The question here is at which share of Al replaced by Ti the volume per atom of LaAlO3 (cubic perovskite) reaches 11.737 Å³, within 0.090 Å³. I answered it with SevenNet-0 calculations in SevenNet. The calculations can only be done at 0, 33.3, 66.7 and 100 %.

I started at 33.3 %. This gives 11.509 Å³. The result is below the target. With only one run, the direction is not yet known. A second run at 100 % gives 12.401 Å³. The results at 33.3 % and 100 % are on opposite sides of the target. I therefore chose 66.7 %, which lies between them. The result is 11.935 Å³. No setting meets the target of 11.737 Å³. It falls between the results for 33.3 % and 66.7 %, which are neighbours. Both results miss the tolerance. The best choice is 66.7 %, which gives 11.935 Å³. Linear interpolation puts the target at about 51 %.